### Biaxial strain in the (001) plane required for a target mean nearest-neighbour distance in SrScSi2Sn2 (Amm2)

Calculations with LDA in SIESTA determine the biaxial strain in the (001) plane at which SrScSi2Sn2 (Amm2) has a mean nearest-neighbour distance of 2.8507 Å, to within 0.0010 Å. The available settings are limited to -1.5, -1, -0.5 and 0 %.

Run 1 at 0 % yields 2.8588 Å.
The last result was too high. Given that stretching a crystal usually moves its atoms apart, −0.5 % is chosen next. It yields 2.8528 Å.
Not far enough yet. Continuing in the same direction to −1 %: 2.8477 Å.
No setting meets the tolerance. The target 2.8507 Å lies between the results of the neighbouring settings −1 % and −0.5 %, but neither is close enough. The closest is −0.5 %, at 2.8528 Å. Linear interpolation between the two reaches the target at about −0.71 %.

Runs, in order of execution:

```
strain (%)  mean nearest-neighbour distance (Å)
0                                        2.8588
−0.5                                     2.8528
−1                                       2.8477
```